The aim is a minimum direct gap of 2.182 eV for Mg3Zn2O5 (R-3m), within 0.010 eV, by changing the pressure. Each setting was calculated with PBEsol, using FLEUR. Before these calculations, the structures were relaxed with PBE, which is a different method from the one used for the values here. Keep in mind that we can only run the calculations at 0, 2, 4 and 8 GPa, so the answer has to be one of those settings.

Starting at 8 GPa, the value is 2.434 eV. Starting at an extreme setting has a useful consequence here: the value was too high, so every remaining candidate lies on the same side. The next run used 4 GPa and returned 2.314 eV.

The last two points, joined by a straight line, hit the target at about -0.4 GPa. The nearest setting to that is 0 GPa, which comes out at 2.184 eV. That is close enough to 2.182 eV, so no further runs were needed.

If it helps, this table lists each run from the first to the last.

| pressure (GPa) | minimum direct gap (eV) |
|---|---|
| 8 | 2.434 |
| 4 | 2.314 |
| 0 | 2.184 |